### A target mean nearest-neighbour distance among crystals of two elements

This search asks which of 13 crystals of two elements reaches a mean nearest-neighbour distance of 1.7871 Å, within 0.0400 Å. We use r2SCAN+rVV10 in VASP 6.6.1 and calculate one candidate at a time.

To guide the search, we can use the mean atomic mass of each candidate, which is already known and given in the table.

```
candidate	mean atomic mass (u)
Mo3N2 (R3m)	63
SnO (Pmn2_1)	67
SiO2 (rutile)	20
SnBr4 (P-43m)	88
ZrTe2 (CdI2 type)	115
SiGe3 (C2/m)	61
BN (WC type)	12
GaTe (P-6m2)	99
ReTe2 (CdI2 type)	147
MoN (rock salt)	55
InSb (rock salt)	118
GaN (wurtzite)	42
FeBr2 (CdI2 type)	72
```

Our choice was guided by earlier results for crystals of two elements, which show that those with a higher mean atomic mass mostly also have a larger mean nearest-neighbour distance.

The calculation for InSb, the first candidate, gives 3.0302 Å. This is too high, so we next take a crystal with a lower mean atomic mass: BN, whose mean atomic mass is 12 u. It gives 1.8069 Å. This crystal fulfils the target of 1.7871 Å. It is the one we were looking for, found after two runs.